The aim was to identify, among 13 crystals of space group R3m, a crystal whose maximum zone-centre phonon frequency without LO shift equals 630 cm⁻¹ to within 20 cm⁻¹. Calculations at the SevenNet-0+D3(BJ) level were run with SevenNet for one candidate at a time. For each candidate, the volume per atom was determined in earlier calculations. These values are listed in the following table.

```json
[
  {"candidate": "BiSbTe2S", "volume per atom (Å³)": 29.77},
  {"candidate": "Ga2SeS", "volume per atom (Å³)": 22.93},
  {"candidate": "Bi3SbTe3S3", "volume per atom (Å³)": 28.40},
  {"candidate": "MoTeSe", "volume per atom (Å³)": 22.38},
  {"candidate": "WTeSe", "volume per atom (Å³)": 22.48},
  {"candidate": "GaSbTeSe2", "volume per atom (Å³)": 25.49},
  {"candidate": "InAlSb2", "volume per atom (Å³)": 31.97},
  {"candidate": "Ga2TeSe", "volume per atom (Å³)": 27.11},
  {"candidate": "Mg2Zn3Cd2Se7", "volume per atom (Å³)": 25.26},
  {"candidate": "ZnGeN2", "volume per atom (Å³)": 11.67},
  {"candidate": "MnCdS2", "volume per atom (Å³)": 23.08},
  {"candidate": "GaInTe2", "volume per atom (Å³)": 32.62},
  {"candidate": "AlInCdO4", "volume per atom (Å³)": 12.49}
]
```

In earlier results for crystals of space group R3m, candidates with a larger volume per atom mostly showed a lower maximum zone-centre phonon frequency without LO shift. The search is directed accordingly.

The calculations began with Mg2Zn3Cd2Se7, whose maximum zone-centre phonon frequency without LO shift came out as 298 cm⁻¹. The value falls short of the target. Accordingly, AlInCdO4, whose volume per atom is smaller at 12.49 Å³, was calculated next and yielded 634 cm⁻¹. This crystal is therefore the one that was sought, and the search is ended.